Tuning the band gap of Sn2SeS (Pmn2_1) by biaxial strain in the (010) plane

I want to find the biaxial strain in the (010) plane at which Sn2SeS (Pmn2_1) has a band gap of 0.43 eV, within 0.03 eV. For this, I run LDA calculations in FLEUR. Before these calculations, I had relaxed the crystal structures with rev-vdW-DF2. I can run the calculations only at the following settings: -2, -1, 0, +1 and +2 %.

I begin with a run at −2 % and obtain 0.23 eV. −1 % is my second choice: the first run sat at one end of the available settings and returned a value that was too low, so the remaining options all lie on one side. The run with −1 % gives 0.42 eV. That meets the target of 0.43 eV within the tolerance, and the search ends after two runs.